Which of 12 crystals that contain tantalum has a density of 8.119 g/cm³, within 0.300 g/cm³? Candidates are calculated one by one, using SevenNet-l3i5 in SevenNet 0.13.0.

The following table gives the known mean atomic mass for every candidate.

| candidate | mean atomic mass (u) |
|---|---|
| TaGeSn2O8 (Pmm2) | 51.6 |
| TaWSiC (R3m) | 101.2 |
| Sr2TaSnO6 (P4/mmm) | 57.1 |
| Ta2W3 (R-3m) | 182.7 |
| TaAlO4 (Pnc2) | 45.3 |
| Ta2VCN2 (P3m1) | 75.5 |
| ScTaGe2O6 (Fm-3m) | 46.7 |
| TaNbO4F2 (Pmma) | 47.0 |
| TaC (zinc blende) | 96.5 |
| TaAg2SbO6 (R-3) | 61.4 |
| HfTa3O8 (Cmmm) | 70.8 |
| TiTa2W (Heusler) | 148.4 |

In crystals that contain tantalum, earlier calculations show the density tending to be higher when the mean atomic mass is higher. Candidates are chosen with this in mind. Starting with Ta2VCN2, the density comes out at 12.071 g/cm³. Since the value is too high, the search moves to a lower mean atomic mass and takes TaAlO4 (45.3 u), which yields 7.236 g/cm³. From the last two results, a linear estimate puts the target at a mean atomic mass of roughly 50.8 u. Among those left, TaGeSn2O8 is nearest with 51.6 u. It yielded 7.320 g/cm³. Next comes Sr2TaSnO6, chosen for its higher mean atomic mass of 57.1 u because the last result was too low, and it yields 6.775 g/cm³. The result for Sr2TaSnO6 moved away from the target, contrary to the rule of thumb, so the mean atomic mass is not the only factor at work. Next comes HfTa3O8, chosen for its higher mean atomic mass of 70.8 u because the last result was too low, and it yields 11.113 g/cm³. The last two results, joined by a straight line, point to a mean atomic mass of about 61.3 u. TaAg2SbO6, with 61.4 u, is the closest remaining candidate and gives 8.282 g/cm³. This crystal meets the requirement, and no further candidates need checking.